The task is to bring the volume per atom of InBN2 (R3m) to 10.30 Å³, within 0.03 Å³, by changing the pressure. Each run is a PET-OMAD-S calculation in UPET 0.3.1. The available settings are 0, 2.5, 5 and 10 GPa. Runs at any other setting are not possible.

At 5 GPa, the first run gives 10.17 Å³. The last run gives a value that is too low. The next setting follows from the fact that pressure lowers the volume per atom. It is 2.5 GPa, and it gives 10.31 Å³. This is close enough to 10.30 Å³. The search ends after two runs. An interpolation between the runs puts exactly 10.30 Å³ at about 2.68 GPa.